For Sc3V3Tl2C2 (P-4m2), the biaxial strain in the (110) plane is sought at which the mean nearest-neighbour distance equals 2.3174 Å within a tolerance of 0.0010 Å. The mean nearest-neighbour distance is calculated with PET-OMat-S using UPET 0.3.1. Calculations are available only at -1, -0.5, 0, +0.5 and +1 %.

At -0.5 %, the starting point, the calculation gives 2.3004 Å. So far the result is too low. It is known that stretching a crystal usually moves its atoms apart. The search therefore moves to 0 %, and the result there is 2.3075 Å. A linear estimate from the last two runs places the target at about +0.70 %. The run is made at +0.5 %, the nearest available setting, and gives 2.3124 Å. The last two results, joined by a straight line, point to about +1.01 %. The nearest available setting is used, at +1 %, and gives 2.3175 Å. This is within the tolerance of the target, and the search ends here.